### Screening sheets that contain titanium for a set value of energy above the bulk

Which of 8 sheets that contain titanium has an energy above the bulk of 0.19 J/m², within 0.01 J/m²? We calculate the energy above the bulk for one candidate at a time, with rev-vdW-DF2 in VASP.

The mean nearest-neighbour distance of each candidate is known from earlier calculations:

| candidate | form | mean nearest-neighbour distance (Å) |
|---|---|---|
| Ti2PTe2 | 2 layers | 2.595 |
| Ti2Tl2AsPSe10 | single layer | 2.439 |
| ZrHf2TiSe8 | 2 layers | 2.612 |
| TiSnSe2S2 | single layer | 2.511 |
| TiPbCl6 | single layer | 2.418 |
| ZrTi2Sn2Se10 | single layer | 2.617 |
| TiAsI | single layer | 2.634 |
| TiS2 | 4 layers | 2.440 |

For sheets that contain titanium, earlier results link a larger mean nearest-neighbour distance mostly to a higher energy above the bulk. The next candidate is chosen accordingly.

Run 1, Ti2PTe2: 0.39 J/m². Too high. We move to a smaller mean nearest-neighbour distance and take Ti2Tl2AsPSe10 (2.439 Å), which gives 0.29 J/m². This is too high, so next is a crystal with a smaller mean nearest-neighbour distance: TiPbCl6, with 2.418 Å. It gives 0.19 J/m². With the target, 0.19 J/m², met, this is the crystal sought. The search ends after three runs.